### A target ionisation energy among films that contain zinc

We calculate the ionisation energy of 16 films that contain zinc one by one with PBEsol in GPAW until one reaches 7.419 eV within 0.060 eV.

Previous calculations already determine the band gap for every candidate, which the table summarises.

```
candidate,crystal structure,film,band gap (eV)
ZnCdO2(11-20),P3m1,8.4 Å,0.7
ZnSiSbAs(11-20),–,"8 Å, As at the surface",0.3
MgZnO2(010),Pmc2_1,11.2 Å,1.7
ZnO(10-10),wurtzite,14.0 Å,0.8
ZnSiCS(11-20),R3m,9.9 Å,1.0
LiZnSnAs2(11-20),–,"8 Å, Zn at the surface",0.2
Ta2ZnO6(100),P4_2/mnm,7.1 Å,3.1
ZnSnSb2(110),I-42d,4.4 Å,0.5
MgZn3O4(11-20),P3m1,4.9 Å,1.9
Zn5Se3S2(110),–,"10 Å, S at the surface",1.8
Zn5Si5Te2C5S3(11-20),–,"8 Å, Te at the surface",0.6
MgZnTe2(11-20),P3m1,4.4 Å,2.8
ZnS(110),zinc blende,3.8 Å,2.8
ZnSe2(110),Pa-3,4.4 Å,1.0
ZnHgSeS(11-20),P3m1,8.0 Å,1.3
CdZnS2(11-20),P3m1,7.9 Å,2.1
```

For films that contain zinc, earlier results link a larger band gap to a mostly higher ionisation energy, and the search relies on this link.

For the first candidate, ZnHgSeS(11-20), the calculation yields 5.675 eV.

The result is too low. A larger band gap points to Ta2ZnO6(100), with 3.1 eV, and the calculation gives 7.454 eV.

With this value within the tolerance, the search has found its crystal after two runs.